Which of 13 crystals of space group Pmm2 that contain phosphorus has a longitudinal speed of sound of 4.63 km/s, within 0.09 km/s? The longitudinal speed of sound is calculated with r2SCAN in VASP, one candidate at a time. Earlier calculations give the volume per atom for each candidate, as follows.

\begin{tabular}{lr}
\hline
candidate & volume per atom (Å³) \\
\hline
In4SbP2N & 24.662 \\
Ga4Sb3P & 26.465 \\
In2AsP & 27.083 \\
In4Sb3P & 32.663 \\
Al4SbAs2P & 23.724 \\
AlInAsP & 24.151 \\
In4As3P & 27.757 \\
In4BiSbP2 & 30.912 \\
In4SbAsP2 & 28.622 \\
Ga4As3P & 22.103 \\
AlGaPN & 15.120 \\
Al4Sb3P & 26.994 \\
GaInAsP & 24.171 \\
\hline
\end{tabular}

For crystals of space group Pmm2 that contain phosphorus, earlier results link a larger volume per atom to a lower longitudinal speed of sound in most cases. The choice follows this rule.

First candidate: AlInAsP. Its longitudinal speed of sound comes out as 5.41 km/s. This is too high, so the next candidate has a larger volume per atom: In2AsP, with 27.083 Å³. It gives 4.52 km/s. Following a linear estimate, the target should lie at a volume per atom of about 26.721 Å³. No remaining crystal is closer to this than Ga4Sb3P, at 26.465 Å³. Its result is 4.59 km/s. That is close enough to the target, and this crystal is the one looked for.